The task is to identify which of 13 crystals of space group I-4 has a band gap of 1.177 eV, within 0.200 eV. The band gap is calculated for one candidate at a time with PBEsol in GPAW. The following table summarises the mean nearest-neighbour distance of the candidates, taken from earlier calculations.

```
candidate,mean nearest-neighbour distance (Å)
ZrGeSn2O8,1.94
GeSnO4,1.80
CaMgTe2Se8,2.70
MgAg2GeTe4,2.67
ZrHfTiSiS8,2.30
Al2CuAgTe4,2.60
AlPSe4,2.26
Si9Ge,2.36
BaCaZrHfO6,2.19
LiGeBO4,1.59
Si4PbC5,1.92
AlHgBiTe4,2.73
CdAg2SnSe4,2.59
```

Among crystals of space group I-4, a larger mean nearest-neighbour distance has in earlier results mostly gone with a smaller band gap. The choice of candidates is guided accordingly.

1. The search begins with BaCaZrHfO6. Its band gap is calculated as 3.864 eV.
2. With the result too high, a candidate with a larger mean nearest-neighbour distance is selected, namely AlHgBiTe4 at 2.73 Å. It yields 0.184 eV.
3. From a straight line through the previous two results, the target should lie at a mean nearest-neighbour distance of about 2.58 Å. The nearest remaining crystal, CdAg2SnSe4 at 2.59 Å, gives 0.000 eV.
4. Against the expected tendency, CdAg2SnSe4 gives a result further from the target. The mean nearest-neighbour distance evidently does not determine the outcome on its own, and the search proceeds. To raise the result, the next crystal has a smaller mean nearest-neighbour distance: AlPSe4, at 2.26 Å. Its calculation gives 1.042 eV.

This crystal meets the target of 1.177 eV within the tolerance and is the one sought.